## LaAsO4 (I4_1/amd): pressure required for a specified density

This search looks for the pressure that brings the density of LaAsO4 (I4_1/amd) to 5.56 g/cm³, to within 0.03 g/cm³, using LDA calculations in the unnamed code. Runs are available only at the following settings: 0, 4, 8, 12 and 16 GPa.

A first calculation at 8 GPa gives 5.64 g/cm³. 0 GPa is chosen next because the value is too high and pressure raises the density. The calculation returns 5.34 g/cm³.

The last two runs define a straight line that meets the target at about 5.9 GPa. The nearest possible setting, 4 GPa, yields 5.50 g/cm³. Between 4 GPa and 8 GPa the result passes the target of 5.56 g/cm³, but both values stay outside the tolerance and no further setting is available. The best result is 5.50 g/cm³, at 4 GPa. A straight line through the two results reaches the target at about 5.7 GPa.